**Determining the biaxial strain in the (0001) plane that yields a target birefringence in AlAgS2 (P6_3/mmc)**

This section seeks the biaxial strain in the (0001) plane for which AlAgS2 (P6_3/mmc) attains a birefringence of 0.2432, allowing a deviation of 0.0010. The birefringence is calculated with r2SCAN+D3(BJ) using the unnamed plane-wave code. Structural relaxation had been carried out beforehand with r2SCAN, and the resulting structures were used without further change. Runs were possible at 0, +1, +2 and +3 % only, and the discussion below is confined to these settings.

At 0 %, the initial calculation yields a value of 0.2483.

An extreme setting was chosen for the first run, and the result exceeds the target. Consequently the search is confined to one side of the range. The next run, at +1 %, returns 0.2425.

This is sufficiently close to the target value of 0.2432, and the search ends here.